At what share of Ni replaced by Pd is the lattice parameter c of Ni3Pt2 (C2/m) 6.009 Å, to within 0.020 Å? We find out with LDA calculations in SIESTA. Runs are possible only at 0, 33.3, 66.7 and 100 %.

The first try uses 100 % and yields 6.111 Å. The opening run takes an extreme setting. Its value comes out too high, so only the settings on one side stay in play. Next is 66.7 %, which gives 6.000 Å. That is within the tolerance. The search ends after two runs.